Which of 8 crystals of space group I4/mmm has an effective electron mass of 0.570 mₑ, within 0.030 mₑ? We calculated the effective electron mass with optB88-vdW in SIESTA 5.4.2, one candidate at a time.

The table below lists the band gap of each candidate from earlier calculations.

| candidate | band gap (eV) |
|---|---|
| Na5Ag3O4 | 0.302 |
| ZnPb2F6 | 3.960 |
| CaO2 | 2.587 |
| BaO2 | 2.513 |
| SrO2 | 2.688 |
| K6SeS2 | 2.213 |
| Mg2ZnO3 | 2.482 |
| K2MgI4 | 2.314 |

We guided the choice by a trend seen in earlier results for crystals of space group I4/mmm. Those with a larger band gap mostly show a larger effective electron mass.

For SrO2, the first candidate, the effective electron mass is 1.039 mₑ.

The value is too high. The next candidate, K6SeS2, has a smaller band gap of 2.213 eV and gives 0.323 mₑ.

A linear estimate places the target near a band gap of 2.377 eV. The closest remaining candidate is K2MgI4, with 2.314 eV, which gives 0.584 mₑ.

Its value matches 0.570 mₑ within the tolerance, so this crystal is the one we looked for.